# Finding the biaxial strain in the (11-20) plane at which InN (wurtzite) has a desired density

This study addressed the biaxial strain in the (11-20) plane required for a density of 6.76 g/cm³ in InN (wurtzite), within 0.02 g/cm³. The density was calculated with MACE-MPA-0 using MACE 0.3.16. Only the settings -3.6, -2.4, -1.2 and 0 % were available for the calculations.

At -2.4 %, the initial run resulted in 6.79 g/cm³.

The next step followed from the fact that stretching a crystal usually lowers its density. Given that the value so far was too high, 0 % was evaluated and produced 6.61 g/cm³.

The target lay between the results at -2.4 % and 0 %, so the next run was made at -1.2 %, between them. It gave 6.71 g/cm³.

The results for -2.4 % and -1.2 %, adjacent among the available settings, enclosed the target of 6.76 g/cm³, but both missed the tolerance. With 6.79 g/cm³, -2.4 % was the closer of the two. A linear estimate between them located the target near -1.9 %.